Task: determine the share of Ca replaced by Pb for which the density of CaTe (rock salt) equals 4.6 g/cm³ to within 0.2 g/cm³, using PBEsol calculations in VASP. Only 0, 25, 50, 75 and 100 % may be used as settings for the runs.

At 100 % the result is 8.3 g/cm³.

The first run, at the outermost setting, gave a value that is too high. With that, the search can only move in one direction. Next comes 75 %, with a result of 7.4 g/cm³.

Not far enough yet. Going on to 50 % gives 6.4 g/cm³.

A linear estimate from the last two runs puts the target near 5 %. We take the closest setting, 0 %, and obtain 4.5 g/cm³.

That lies within the tolerance, and the search is complete after four runs.